Picking one of the crystals that contain gallium by its density

In this example we search among 10 crystals that contain gallium. The goal is a density of 3.9 g/cm³, within 0.1 g/cm³. We run rVV10 calculations in the unnamed plane-wave code, one candidate after another. The table below lists the mean atomic mass of every candidate. These values are already known.

| candidate | structure | mean atomic mass (u) |
|---|---|---|
| AlGa2Tl3Se3S3 | Cm | 92.72 |
| GaN | P-6m2 | 41.87 |
| Al2Ga4As3I3 | Cm | 78.19 |
| Al5GaAsN5 | P3m1 | 29.13 |
| Li3AlGa2Se3S3 | Cm | 43.36 |
| Ga5SbTe7Se2 | P3m1 | 101.43 |
| GaNiS2Br2 | Pmm2 | 58.72 |
| Ga2CCl2 | P-3m1 | 44.47 |
| Ga2S5 | C2/m | 42.82 |
| AlGaSbAs | R3m | 73.35 |

Here is a useful pattern from earlier results. Among crystals that contain gallium, the density is mostly higher when the mean atomic mass is higher. This guides the search. The search starts at Ga2S5. There the density is 3.2 g/cm³. This result is too low. So we pick a crystal with a higher mean atomic mass. We choose GaNiS2Br2, whose mean atomic mass is 58.72 u. It gives 4.4 g/cm³. By a straight line through the last two points, the target lies near 52.09 u in mean atomic mass. Ga2CCl2 (44.47 u) is nearest and gives 4.4 g/cm³. The value lies above the target. The next candidate should have a lower mean atomic mass. Li3AlGa2Se3S3 has 43.36 u, and it gives 3.9 g/cm³. This crystal is the one we wanted. The search ends after four runs.